### Matching a set effective electron mass within crystals of 5 elements

Among 15 crystals of 5 elements, the search looks for an effective electron mass of 0.24 mₑ, within 0.04 mₑ. Each candidate receives its own calculation with r2SCAN in GPAW 26.7.0.

For each candidate, the minimum direct gap is already known from earlier calculations:

| candidate | structure | minimum direct gap (eV) |
|---|---|---|
| BaSrHfSnO6 | P4/mmm | 2.9 |
| ZrSi2Ge4SnO16 | Cm | 2.8 |
| Cd2Ag4GeSnS8 | Pm | 0.9 |
| Na3Ta2NbB2O12 | Amm2 | 2.9 |
| KLaZrSnO6 | I-4 | 4.5 |
| Mg3Si2Ge2SnN8 | P1 | 2.3 |
| BaCaZrTiO6 | F-43m | 2.9 |
| HfIn4Si2GeO14 | Cm | 3.2 |
| MgCdGeSnO6 | R3 | 2.3 |
| Mg3Sc2Al3InO12 | Cm | 4.5 |
| Mg2BeCd2HgS6 | Pm | 2.1 |
| NaSrHfNbO6 | F-43m | 3.0 |
| Sc4HfSi2GeO14 | Cm | 5.0 |
| BaSrZrHfO6 | P4/mmm | 4.2 |
| Ba2SrSi6N2O12 | P3 | 5.6 |

The search relies on a trend from earlier results for crystals of 5 elements: where the minimum direct gap is larger, the effective electron mass is mostly larger as well. The search starts with BaSrHfSnO6, whose effective electron mass comes out at 0.39 mₑ. The value is too high, so ZrSi2Ge4SnO16, with a smaller minimum direct gap of 2.8 eV, comes next and gives 0.35 mₑ. The result exceeds the target. The search moves to a smaller minimum direct gap and takes Mg3Si2Ge2SnN8 (2.3 eV), which gives 1.32 mₑ. The step to Mg3Si2Ge2SnN8 goes the wrong way despite the rule of thumb. The minimum direct gap guides the search only roughly. Since the value lies above the target, the search picks Cd2Ag4GeSnS8, whose minimum direct gap of 0.9 eV is smaller. It gives 0.15 mₑ. That is too low, so the next candidate has a larger minimum direct gap: Mg2BeCd2HgS6, with a minimum direct gap of 2.1 eV. It gives 0.23 mₑ. The search ends here, after five runs, with this crystal as the answer.